Here 9 crystals that contain silicon are searched for an estimated Vickers hardness of 8.3 GPa, within 0.2 GPa. PBE runs in CP2K take them one after another.

The bulk modulus of every candidate is known from earlier calculations and listed below.

| candidate | structure | bulk modulus (GPa) |
|---|---|---|
| SiGe | I-4m2 | 73 |
| SiGe7Sn2 | R3m | 54 |
| Si5Ge6Sn | C2 | 67 |
| Si6GeSn5 | P31m | 56 |
| Si2Ge3Sn | Imm2 | 61 |
| SiGe5N8 | F-43m | 214 |
| Si3Sn | Fmm2 | 63 |
| SiSn | wurtzite | 54 |
| Si7Ge | P-43m | 84 |

The choice rests on earlier results for crystals that contain silicon. There, the estimated Vickers hardness is mostly higher where the bulk modulus is higher.

The first candidate is SiSn. Its estimated Vickers hardness comes out as 5.8 GPa.

To bring the value up, the next candidate has a higher bulk modulus: SiGe (73 GPa). It returns 8.3 GPa.

That matches 8.3 GPa within the tolerance, so this is the crystal.